Dependence of the band gap of TiSiO4 (P2) on biaxial strain in the (001) plane

Calculations with PBE+D2 in Quantum ESPRESSO are used to find the biaxial strain in the (001) plane at which TiSiO4 (P2) attains a band gap of 3.780 eV, to within 0.020 eV. The crystal structures were relaxed beforehand with PBE. Calculations are available only at the settings 0, +1.2, +2.4 and +3.6 %.

A first calculation at 0 % yields 3.908 eV. The value from the first run, made at the end of the available range, is too high. The search accordingly moves to the settings that remain on one side, beginning with +1.2 %, which gives 3.830 eV. A straight line through the last two runs reaches the target at about +2.0 %. The nearest available setting is +2.4 %, which gives 3.749 eV. No available setting meets the target within the tolerance. The target of 3.780 eV lies between the results for the neighbouring settings +1.2 % and +2.4 %, but neither result is close enough. The nearest is +2.4 %, with 3.749 eV, and a linear interpolation between the two reaches the target at about +1.9 %.